AlBiO3 (cubic perovskite): adjusting pressure to obtain a required lattice parameter a

This brief records a search for the pressure that brings the lattice parameter a of AlBiO3 (cubic perovskite) to 3.747 Å, to within 0.003 Å, using PET-OMat-S+D3(BJ) as implemented in UPET. Calculations are available only at the following settings: 0, 2.5, 5 and 10 GPa.

The first run, at 0 GPa, gives 3.761 Å.

At this stage the result is too high. It is known that pressure usually shortens the lattice parameters. The search therefore moves to 5 GPa, where the value is 3.731 Å.

The straight line through the previous two results meets the target at about 2.3 GPa. Taking the nearest available setting, 2.5 GPa, the value obtained is 3.746 Å.

This lies within the tolerance, and the search ends here.